I look for a surface energy of 0.90 J/m², within 0.06 J/m², among 13 films with (010) faces that contain phosphorus. Each candidate is calculated separately with PBEsol in VASP 6.6.1.

Each candidate's mean nearest-neighbour distance, taken from earlier calculations, is shown below.

| candidate | crystal structure | film | mean nearest-neighbour distance (Å) |
|---|---|---|---|
| Al3SbPN(010) | Cm | 5.4 Å | 2.086 |
| Ga4Sb2AsP(010) | Cm | 8.3 Å | 2.441 |
| Al3Ga2P5(010) | Cm | 7.7 Å | 2.333 |
| MnCoP(010) | Pnma | 6.8 Å | 2.219 |
| GaIn2As2P(010) | Imm2 | 6.2 Å | 2.517 |
| Ga3In2As3P2(010) | Imm2 | 8.1 Å | 2.439 |
| Ga2InP3(010) | Imm2 | 17.7 Å | 2.372 |
| Al3Ga2As3P2(010) | Cm | 4.0 Å | 2.334 |
| Ga4InP5(010) | Cm | 5.8 Å | 2.353 |
| MgSiP2(010) | Pna2_1 | 12.1 Å | 2.285 |
| Al5SbAs3P(010) | Cm | 4.1 Å | 2.387 |
| TaNbP4(010) | Cm | 9.7 Å | 2.400 |
| AlGa2AsP2(010) | Cm | 3.9 Å | 2.311 |

For films with (010) faces that contain phosphorus, I know from earlier results that the surface energy is mostly lower when the mean nearest-neighbour distance is larger. I pick candidates accordingly.

Ga2InP3(010) comes first. It gives 0.83 J/m². That is below the target. Next is Ga4InP5(010), with a smaller mean nearest-neighbour distance of 2.353 Å. Result: 0.87 J/m². That matches 0.90 J/m², so the search ends here.